We set out to find which of 11 crystals of space group P3m1 has a Debye temperature of 313.70 K, within 8.00 K, calculating the Debye temperature with PET-OMat-S in UPET for one candidate at a time.

The table below lists the volume per atom of the candidates, taken from calculations carried out earlier.

\begin{tabular}{lr}
\hline
candidate & volume per atom (Å³) \\
\hline
TiTaNbN3 & 10.5 \\
Si2Ge3Sn & 24.4 \\
Mg2Cd4Se3S3 & 27.0 \\
Ge15Pb & 25.1 \\
Mg2Cu4Te3S3 & 23.3 \\
Co5Ir5Ru2 & 13.1 \\
ScAlAs2 & 26.2 \\
Co5Ni4Ag & 11.6 \\
Ga2InSbAs2 & 27.9 \\
CuAgRu & 14.5 \\
Si5Pb & 23.4 \\
\hline
\end{tabular}

Earlier results for crystals of space group P3m1 show that those with a larger volume per atom mostly have a lower Debye temperature, and this was used to guide the choice of candidates.

We began with Co5Ni4Ag and obtained a Debye temperature of 418.79 K. That was higher than wanted, so the search continued with Mg2Cu4Te3S3, which has a larger volume per atom at 23.3 Å³. Its result was 175.17 K. Since the value lay below the target, the next candidate was Co5Ir5Ru2, which has a smaller volume per atom of 13.1 Å³, and its calculation returned 405.04 K. Since the value lay above the target, the next candidate was CuAgRu, which has a larger volume per atom of 14.5 Å³, and its calculation returned 328.65 K. No crystal matching the target of 313.70 K was found. According to the rule that steered the search and the values computed so far, the wanted crystal would have a volume per atom somewhere between 14.5 Å³ and 23.3 Å³, and the untried candidates all lie outside this window. The result closest to it was CuAgRu's, at 328.65 K, after four runs in all.